Volume per atom of Hg4Sn2TeS5 (P3m1) tuned by pressure

Goal: a volume per atom of 23.30 Å³ (within 0.04 Å³) for Hg4Sn2TeS5 (P3m1), to be reached by adjusting the pressure. All runs used PBE in VASP 6.6.1. Settings available for the runs: 0, 0.5, 1 and 2 GPa. Nothing in between could be run.

Run 1 was made at 0 GPa and gave 23.69 Å³. Since the value was too high and pressure lowers the volume per atom, the setting was moved to 0.5 GPa. That run gave 23.49 Å³. The last two results, joined by a straight line, put the target near 0.97 GPa. The next run was at 1 GPa, the closest available, and gave 23.30 Å³. That met the target within the tolerance. The search was closed after three runs.